## Target minimum direct gap for AlGa2InO6 (Cm): a search over the biaxial strain in the (001) plane

The aim here is to find the biaxial strain in the (001) plane that gives AlGa2InO6 (Cm) a minimum direct gap of 4.562 eV within 0.010 eV. All calculations were done with mBJ in VASP. The crystal structures had been relaxed with PBEsol before these calculations. Only 0, +0.5, +1 and +1.5 % can be used as settings.

The first run, at 0 %, gives 4.635 eV. First run: an extreme setting, and the value is too high. There is nothing further out in that direction, so the search moves the other way. +1 % gives 4.483 eV. A linear estimate from the last two points gives about +0.48 %, so I chose the nearest available setting, +0.5 %. This yields 4.562 eV. This falls within the tolerance, which ends the search after three runs.